Which of 16 crystals that contain indium has a minimum optical phonon frequency of 37 cm⁻¹, within 4 cm⁻¹? I calculated the minimum optical phonon frequency with PET-OMat-S in UPET, one candidate at a time. I start from the bulk moduli obtained in earlier calculations, which the table below gives for each candidate.

```
candidate,bulk modulus (GPa)
Sc4In3N7 (Cm),180
GaIn2AsN2 (P3m1),87
AlInCu2Te4 (I-4),46
Sc4Al3InN8 (C2/m),199
AlIn6As2P5 (R3m),57
YAlInN3 (P3m1),171
Sc2GaIn3N6 (Cm),158
GaInCo6N2 (P4/mmm),187
Ga2InBi2P (P3m1),38
Al2Ga2InAs5 (R3m),59
In4BSb5 (R3m),42
Zr2GaInN4 (Cmmm),178
In8AsN7 (Fmm2),104
Sc5In2N7 (I4/mmm),182
GaIn3N4 (P-43m),128
AlGa4In3N8 (Pm),147
```

I relied on a trend seen in earlier results for crystals that contain indium: where the bulk modulus is higher, the minimum optical phonon frequency is mostly higher as well.

The first candidate is Sc2GaIn3N6, and its minimum optical phonon frequency comes out as 87 cm⁻¹. Too high, so I looked for a lower bulk modulus and took Al2Ga2InAs5 (59 GPa). The result is 37 cm⁻¹. This crystal meets the target of 37 cm⁻¹, and I ended the search here.